The aim is to find the pressure at which the density of CaTi2GeO6 (Fm-3m) reaches 4.42 g/cm³, within 0.01 g/cm³. This is determined by a series of CHGNet 0.3.0 calculations in the chgnet package. Within this study, a crystal can be evaluated at 0, 3, 6 and 9 GPa only.

The first run, at 6 GPa, gives 4.48 g/cm³. The result up to this point is too high. Given that pressure raises the density, the setting 3 GPa is examined next. It gives 4.42 g/cm³. With this result inside the tolerance, the search is complete after two runs.